Biaxial strain in the (100) plane needed for a target density of CoNi2Cu6Pt3 (Pmm2)

Which biaxial strain in the (100) plane brings the density of CoNi2Cu6Pt3 (Pmm2) to 13.14 g/cm³, within 0.03 g/cm³? Calculations with PBEsol, done in VASP, settle this. Only the settings -2.4, -1.2, 0, +1.2 and +2.4 % can be computed.

First run at 0 %. Result: 12.97 g/cm³.

The value is too low. We know that stretching a crystal usually lowers its density. So we move to -1.2 %. The result is 13.12 g/cm³. The result is close enough to the target. No further run is needed.